# A search over pressure for a chosen lattice parameter c of Cd2TeO (P3m1)

This search concerned the pressure needed for Cd2TeO (P3m1) to reach a lattice parameter c of 7.0172 Å, within 0.0040 Å. The lattice parameter c was calculated with PBE, using CP2K 2026.2. The calculations were restricted to the settings 0, 1, 2 and 4 GPa, and no other values were accessible.

The first run, at 0 GPa, gave 7.0358 Å.
Because pressure usually shortens the lattice parameters, and the value obtained so far was too high, the appropriate next setting was 2 GPa. It gave 7.0011 Å.
A straight line through the last two runs reached the target at about 1.1 GPa. The nearest available setting was 1 GPa, which gave 7.0173 Å.
The result lay within the tolerance of the target, so the search for 7.0172 Å was complete after three runs.